## Choice of thickness of a film with (11-20) faces for a set mean nearest-neighbour distance of BeO (wurtzite)

Which thickness of a film with (11-20) faces gives BeO (wurtzite) a mean nearest-neighbour distance of 1.6014 Å? The tolerance is 0.0030 Å. Runs with PBEsol in VASP settle this. Runs are available only at the following settings: 5.4, 8.1, 10.8 and 13.5 Å.

The first run, at 8.1 Å, gives 1.5869 Å. The target is higher. With one run only, the way to go is unclear. The next run is at 5.4 Å. It gives 1.5603 Å. The search went the wrong way. Going to the other side, at 10.8 Å, gives 1.6017 Å. The result matches the target of 1.6014 Å within the tolerance. The search stops after three runs.